One candidate at a time, PET-OMat-S calculations in UPET give the bulk modulus of 10 crystals that contain boron, until one reaches 91 GPa within 8 GPa.

Earlier calculations provide the formation energy for the candidates as follows.

```
candidate	formation energy (eV/atom)
ScAl2B5N8 (Cm)	-0.89
FeCo3B2 (Fmm2)	-0.27
Ga5B2N7 (R3m)	-0.42
InB2AsP2 (P3m1)	0.11
Fe3CoB4 (Pm)	-0.36
AlInB2N4 (Pm)	-0.61
AlIn3B2Sb3P3 (P31m)	0.00
La3Fe4Ru4B6 (Fmm2)	-0.34
AlGa2BSb4 (R3m)	0.11
TaNbB2 (Cc)	-0.79
```

In crystals that contain boron, the bulk modulus is mostly lower when the formation energy is higher, as earlier results show. The search uses this trend to pick candidates.

The first run, for FeCo3B2, yields a bulk modulus of 251 GPa. The result is too high, so the next candidate has a higher formation energy: InB2AsP2, with 0.11 eV/atom. It gives 95 GPa. The value meets the target 91 GPa within the tolerance, so this crystal is the result of the search.